Calculations with LDA, run in VASP 6.6.1, are used here to find which of 11 crystals of space group C2 has a band gap of 7.35 eV, within a tolerance of 0.20 eV, testing one candidate at a time. These calculations start from structures that had already been relaxed, using PBEsol rather than the method applied here.

Each candidate comes with a known mean atomic mass, as listed here.

```json
[
  {"candidate": "W3Si5Ge", "mean atomic mass (u)": 85},
  {"candidate": "LiNb2AgN3F3", "mean atomic mass (u)": 40},
  {"candidate": "RhRu", "mean atomic mass (u)": 102},
  {"candidate": "SiO2", "mean atomic mass (u)": 20},
  {"candidate": "Si3GeO8", "mean atomic mass (u)": 24},
  {"candidate": "Zn4Ge2SnPbAs8", "mean atomic mass (u)": 83},
  {"candidate": "TiNbSi2Ge2", "mean atomic mass (u)": 57},
  {"candidate": "CO2", "mean atomic mass (u)": 15},
  {"candidate": "BaLaBiI8", "mean atomic mass (u)": 136},
  {"candidate": "GeO2", "mean atomic mass (u)": 35},
  {"candidate": "NbNiSi2Ge2", "mean atomic mass (u)": 59}
]
```

The choice of candidates is guided by what earlier results show for crystals of space group C2: a higher mean atomic mass usually comes with a smaller band gap. Starting with TiNbSi2Ge2, we find a band gap of 0.00 eV. Since the value falls short, the search moves to CO2, whose mean atomic mass of 15 u is lower. It gives 7.46 eV. The target of 7.35 eV has now been reached closely enough, and this crystal ends the search after two runs.